This example shows how to search for the number of layers that brings the band gap of MoSeS (P-3m1) to 0.65 eV, within 0.01 eV. Each run is an LDA (VWN) calculation in FLEUR. These calculations start from crystal structures that had been relaxed with another method, namely PBE+D3(BJ). Only the following settings are available for the runs: 1, 2, 3 and 4 layers.

A first run at 1 layer returns 1.68 eV. Our first run sat at one end of the range of settings, and the value it gave was too high. The only way forward is towards the other end, so we try 2 layers next and obtain 0.83 eV. Since the last step did not go far enough, we carry on in the same direction to 3 layers and obtain 0.65 eV. This is near enough to 0.65 eV, so we stop after three runs.